For TiB2 (P6/mmm), the share of Ti replaced by Al is sought at which the Young's modulus equals 497 GPa to within 20 GPa. The runs were made in Quantum ESPRESSO with PBEsol. Runs are possible at 0, 33.3, 66.7 and 100 % and at no other settings.

A first run was made at 100 %, giving 305 GPa. As the value from the first run, made at the edge of the available settings, was too low, only settings on one side are left to be considered. The run with 33.3 % gives 505 GPa. The tolerance is met, so the search is ended here. By interpolation between the runs, a value of exactly 497 GPa is expected at about 36.0 %.